Which of 14 crystals of space group I-4m2 has a maximum zone-centre phonon frequency without LO shift within 20 cm⁻¹ of 705 cm⁻¹? Candidates are calculated one by one with PBEsol in GPAW 26.7.0.

Earlier calculations provide the bulk modulus of all candidates. They are collected in the table below.

```
candidate	bulk modulus (GPa)
ZrHfS4	57.77
KMnAgS2	34.20
Al2BAsP2	97.51
Mg2HgSe2S	51.60
Mg3TeSe2	43.64
Si2Ge	85.78
BeCd2Se3	59.88
AlIn2AsN2	111.41
KLiCdTe2	21.35
KLiZnTe2	23.66
Si2SnC3	191.07
ScGeSe2I	44.00
KLiHgTe2	21.81
ZrGeO4	183.87
```

Earlier results for crystals of space group I-4m2 show that those with a higher bulk modulus mostly have a higher maximum zone-centre phonon frequency without LO shift. This guides the choice of the next candidate. The search starts with BeCd2Se3, which gives 474 cm⁻¹. Since the value is below the target, a crystal with a higher bulk modulus is chosen next. This is AlIn2AsN2 (111.41 GPa), which gives 551 cm⁻¹. The value falls short of the target, so the search moves to a higher bulk modulus. ZrGeO4, at 183.87 GPa, gives 715 cm⁻¹. The result matches the target of 705 cm⁻¹ within the tolerance, so this crystal is the one sought.